Locating the strain along [1-100] under uniaxial stress that gives WMoTe2Se2 (P3m1) a chosen mean nearest-neighbour distance

Target: a mean nearest-neighbour distance of 2.594 Å for WMoTe2Se2 (P3m1), within 0.001 Å. The setting varied is strain along [1-100] under uniaxial stress, and each run uses PBE+D3(BJ) in the unnamed plane-wave code. The choice of setting is confined to -2.4, -1.6, -0.8 and 0 %.

At 0 %, the first result is 2.599 Å. -0.8 % is chosen next because the value is too high and stretching a crystal usually moves its atoms apart. It gives 2.594 Å. This meets the target: 2.594 Å at -0.8 %, after two runs.